Let us find the biaxial strain in its plane at which WMoTe4 (single layer) reaches a band gap of 1.527 eV, to within 0.010 eV. We try settings one at a time, calculating each with GPAW at the HSE06@PBE level. Before these calculations, the crystal structures had been relaxed with PBEsol. For this exercise, a calculation can be done at 0, +0.8, +1.6 and +2.4 %, but not in between or beyond these values.

The first run, at 0 %, gives 1.685 eV. We began at one end of the range and got a value above the target. The search can only continue in one direction now. Trying +0.8 % gives 1.613 eV. Using a linear estimate through the last two points gives about +1.76 %. The nearest setting is +1.6 %, and there the value is 1.532 eV. That is close enough to the target of 1.527 eV, and we can stop.